Reaching a wanted strain normal to the plane in GaInAs2 (P3m1) by adjusting the biaxial strain in the (0001) plane

We now ask at which biaxial strain in the (0001) plane the strain normal to the plane of GaInAs2 (P3m1) reaches 0.38 %, to within 0.08 %, and we answer this with calculations using PBEsol in the unnamed plane-wave code. We should keep in mind that runs are possible only at -1.6, -0.8, +0.8 and +1.6 %.

Starting at +0.8 %, we obtain -0.38 %.

So far the result is too low. Physics tells us that a crystal that is stretched in a plane usually gets thinner across it, and following that hint we move to -1.6 %, where the value comes out at 0.78 %.

A linear estimate from the last two runs places the target near -0.77 %. The nearest setting we can use is -0.8 %, and there the calculation gives 0.39 %.

The result therefore lies close enough to the target of 0.38 %, and we stop after three runs.